# Finding a crystal with a wanted work function among films with (101) faces that contain arsenic

Here we look for a crystal with a work function of 3.93 eV, within 0.02 eV, among 9 films with (101) faces that contain arsenic. One candidate at a time is calculated with PBE using VASP. Earlier calculations give the mean nearest-neighbour distance of each candidate, listed in the table below.

```
candidate,crystal structure,film,mean nearest-neighbour distance (Å)
SrNi2As2(101),I4/mmm,7.7 Å,2.4719
BaCo2As2(101),I4/mmm,11.4 Å,2.4760
BaCr2As2(101),I4/mmm,11.8 Å,2.6234
SrCo2As2(101),I4/mmm,7.4 Å,2.4544
BaRu2As2(101),I4/mmm,11.9 Å,2.6184
KFe2As2(101),I4/mmm,7.2 Å,2.5203
CaFe2AsP(101),–,"7 Å, As at the surface",2.3575
SrFe2As2(101),I4/mmm,7.5 Å,2.5040
CaCo2As2(101),I4/mmm,7.5 Å,2.4039
```

What do earlier results for films with (101) faces that contain arsenic tell us? Mostly, a larger mean nearest-neighbour distance goes together with a smaller work function, and we will let this guide the choice.

First on the list is BaCo2As2(101), which gives a work function of 3.96 eV. Because the result is too high, we choose SrFe2As2(101), whose mean nearest-neighbour distance of 2.5040 Å is larger. Its result is 3.98 eV. The result for SrFe2As2(101) moved away from the target, against the rule of thumb. So mean nearest-neighbour distance is not all that counts, and the search continues. Because the result is too high, we choose KFe2As2(101), whose mean nearest-neighbour distance of 2.5203 Å is larger. Its result is 3.92 eV. This is the crystal we were looking for, so the search is finished.